The task is to set the biaxial strain in the (0001) plane so that the mean nearest-neighbour distance of WMoSe4 (P-6m2) is 2.4908 Å, give or take 0.0010 Å. We use LDA calculations in Quantum ESPRESSO 7.5. The runs are limited to -3.6, -2.4, -1.2 and 0 %.

The first run is at 0 %. It gives 2.5071 Å. It is known that stretching a crystal usually moves its atoms apart. The current value is too high, so the next setting was -1.2 %. This run gave 2.5004 Å. The last two runs give a linear estimate of about -2.9 %. The nearest available setting is -2.4 %. It gives 2.4942 Å. A straight line through the last two runs reaches the target at about -3.1 %. The nearest setting we can use is -3.6 %. It gives 2.4885 Å. The settings -3.6 % and -2.4 % are neighbours. The target of 2.4908 Å lies between their results. Neither result is within the tolerance. The closest one is -3.6 %, with 2.4885 Å. A straight line between the two results reaches the target at about -3.1 %.